**The minimum direct gap of crystals of space group Pnma and the search for a target value**

This section identifies which of 9 crystals of space group Pnma has a minimum direct gap of 3.7 eV, within 0.1 eV. We calculated candidates one by one with PBEsol in CP2K.

The table below lists the formation energy of each candidate from earlier calculations.

```json
[
  {"candidate": "TaCuS3", "formation energy (eV/atom)": -0.87},
  {"candidate": "ScAlO3", "formation energy (eV/atom)": -3.38},
  {"candidate": "SrHfO3", "formation energy (eV/atom)": -3.54},
  {"candidate": "AlHO2", "formation energy (eV/atom)": -2.41},
  {"candidate": "LuGaO3", "formation energy (eV/atom)": -2.76},
  {"candidate": "Cs2O", "formation energy (eV/atom)": -0.96},
  {"candidate": "CsPbBr3", "formation energy (eV/atom)": -1.48},
  {"candidate": "SrSnO3", "formation energy (eV/atom)": -2.22},
  {"candidate": "LaGaO3", "formation energy (eV/atom)": -2.72}
]
```

Among crystals of space group Pnma, a higher formation energy mostly goes with a smaller minimum direct gap, according to earlier results. This trend guided the search. The first calculation, for CsPbBr3, gives 2.8 eV. The value is too low. The next candidate, SrSnO3, has a lower formation energy of -2.22 eV/atom and gives 1.9 eV. SrSnO3 does not follow the rule of thumb, since its result lies further from the target. The formation energy is not the only factor. To raise the result, we chose ScAlO3, whose formation energy is lower (-3.38 eV/atom). This gives 4.8 eV. A straight line through the last two results points to a formation energy near -2.94 eV/atom. The nearest candidate left is LuGaO3 (-2.76 eV/atom), and it gives 3.6 eV. The result is within the tolerance, so the search ends with this crystal after four runs.